The question here is which of 11 films that contain magnesium has an electron affinity of 3.1 eV, within 0.1 eV. We calculate the electron affinity one candidate at a time with r2SCAN in VASP. The geometry of each crystal comes from an earlier relaxation with PBEsol.

Earlier calculations give us the band gap of every candidate, as listed here:

```
candidate,crystal structure,film,band gap (eV)
CaMg2Sb2(0001),P-3m1,22.4 Å,1.4
MgZnSeS(11-20),R3m,10.0 Å,2.9
MgGeO3(0001),R-3,9.2 Å,4.6
Mg3Zn2O5(001),Immm,15.0 Å,1.8
MgBeO2(11-20),P3m1,13.5 Å,4.0
MgCd4Te3Se2(100),I-4m2,4.5 Å,2.3
MgSiAs2(110),I-42d,10.5 Å,1.1
MgCd3Ge4N8(010),–,"14 Å, Mg at the surface",1.5
MgGeAs2(110),I-42d,8.4 Å,1.0
Mg3TeSeS(100),Imm2,10.7 Å,2.6
MgZnO2(100),Pmmn,9.0 Å,1.4
```

For films that contain magnesium, earlier results suggest that a larger band gap mostly goes with a smaller electron affinity. That tells us which candidate to try.

1. We start with MgSiAs2(110), and its electron affinity comes out as 4.3 eV.
2. The result exceeds the target, so a larger band gap is needed. Mg3TeSeS(100) has 2.6 eV and gives 3.1 eV.

This result is close enough to 3.1 eV, which makes it the crystal we were after.